# Finding a crystal with a chosen net spin moment per atom among films that contain cobalt

The task is to pick, from 9 films that contain cobalt, a crystal whose net spin moment per atom is 0.499 μB, give or take 0.060 μB. Each candidate is calculated in turn with PBE, using VASP 6.6.1.

Earlier calculations give us the density of states near the Fermi level of every candidate. These values are collected in the following table.

```
candidate        crystal structure                   film  DOS within 0.2 eV of the Fermi level (states/eV per atom)
MnCoPb(11-20)             P6_3/mmc                  9.0 Å                                                       1.03
Co4NiRh2(100)                 Imm2                  3.9 Å                                                       1.49
CoRh(11-20)                   R-3m                  6.6 Å                                                       1.42
TiCo2Sn(110)               Heusler                  4.3 Å                                                       0.97
Fe2CoAg(110)                  Pmmm                  6.4 Å                                                       1.13
Co2Si(100)                    Pnma                  7.3 Å                                                       1.13
Al2CoPtRu2(110)               P4mm                  6.2 Å                                                       1.00
Fe3CoNiPd(010)                Amm2                  7.4 Å                                                       1.07
AlCo2B(110)                      –  8 Å, B at the surface                                                       0.68
```

Among films that contain cobalt, a higher density of states near the Fermi level mostly goes together with a larger net spin moment per atom, as earlier results show. This gives us a useful hint for choosing the next candidate. The first candidate is Fe3CoNiPd(010). Its net spin moment per atom comes out as 1.872 μB. To bring the value down, a crystal with a lower density of states near the Fermi level is needed. TiCo2Sn(110), with a density of states near the Fermi level of 0.97 states/eV per atom, gives 0.027 μB. The last two results define a straight line, and that line meets the target at a density of states near the Fermi level of about 1.00 states/eV per atom. Of the remaining candidates, Al2CoPtRu2(110), with 1.00 states/eV per atom, is the best match. It gives 0.461 μB. That is within the tolerance, which means we have found the crystal we wanted.